This search looks for the biaxial strain in the (010) plane at which the strain normal to the plane of Ge4Sn3Te7 (C2/m) hits -1.42 % to within 0.20 %, using PBE as implemented in VASP. Runs are possible only at -3, -1.5, +1.5 and +3 %.

At +1.5 % the result is -0.76 %.

The current result is too high. It helps to recall that a crystal that is stretched in a plane usually gets thinner across it. Following that, we moved to +3 %, with a result of -1.53 %. That is within the tolerance, so the search ends here.